### Effective electron mass of crystals of space group R3m: search for a target value

This section searches 11 crystals of space group R3m for an effective electron mass of 0.277 mₑ, within 0.010 mₑ. Calculations are done individually with VASP 6.6.1, using r2SCAN+D3(BJ). Values of minimum direct gap for each candidate, from earlier calculations, are listed below.

```
candidate,minimum direct gap (eV)
WS2,2.0
Al2AsP,2.6
Bi4Te3S3,0.6
Al2TeSe,1.8
CdPbTe2,1.0
ScBiSb2Te6,0.8
Bi4Te3O3,1.0
MoH3F3,3.5
Mg2PBr,0.8
Al3In2As5,1.3
InBi3S6,1.2
```

For crystals of space group R3m, earlier results indicate that a larger minimum direct gap mostly goes with a larger effective electron mass. The next candidate is chosen on this basis.

Starting with WS2, the result is 0.569 mₑ. Too high. Moving to a smaller minimum direct gap, the next run is Al2TeSe (minimum direct gap 1.8 eV), with a result of 0.439 mₑ. A linear estimate from the last two results gives a minimum direct gap of roughly 1.6 eV. The closest remaining candidate is Al3In2As5 (1.3 eV), with a result of 0.092 mₑ. The three runs completed do not yield the wanted crystal. Taken together with the search rule, they bound its minimum direct gap between 1.3 eV and 1.8 eV. None of the candidates not yet computed has a minimum direct gap in that interval, so the search stops here. The closest result was Al2TeSe's, at 0.439 mₑ.